Worked example: which pressure yields the wanted band gap for ScAlGa2N4 (P3m1)

Exercise: find the pressure for which the band gap of ScAlGa2N4 (P3m1) equals 2.676 eV to within 0.030 eV. We use LDA, as implemented in GPAW. Before these calculations, all structures had been relaxed with PBE. Only the settings 0, 4, 8 and 16 GPa are available for the calculations.

Step 1: run at 0 GPa. The value is 2.425 eV. A first result below the target at the outermost setting leaves only one direction open. The search therefore turns to 4 GPa and finds 2.587 eV.

The linear estimate is 6.2 GPa. Of the available settings, 8 GPa is nearest. It yields 2.734 eV. The results for 4 GPa and 8 GPa lie on either side of 2.676 eV. These two settings are neighbours. Neither is within the tolerance. We therefore keep 8 GPa, whose result is 2.734 eV. The target would be reached at about 6.4 GPa on a straight line between them.